This section determines the share of Te replaced by Se at which the density of CaY2Te4 (P2/m) reaches 5.15 g/cm³, within 0.02 g/cm³. The answer is obtained from PBEsol calculations in VASP. The available runs are restricted to the settings 0, 25, 50, 75 and 100 %.

The initial run is made at 75 % and gives 4.77 g/cm³. As the value is too low and its dependence on the setting is not yet known, the next run is placed at 100 %. It gives 4.62 g/cm³. A straight line through the last two runs reaches the target at about 12 %. The nearest available setting is 0 %, which gives 5.19 g/cm³. The target is bracketed by the runs at 0 % and 75 %. The next run, at 50 %, gives 4.91 g/cm³. With the target between the values obtained at 0 % and 50 %, the next run is placed at 25 %. The result is 5.14 g/cm³. With this result the target of 5.15 g/cm³ is met within the tolerance, and the search ends.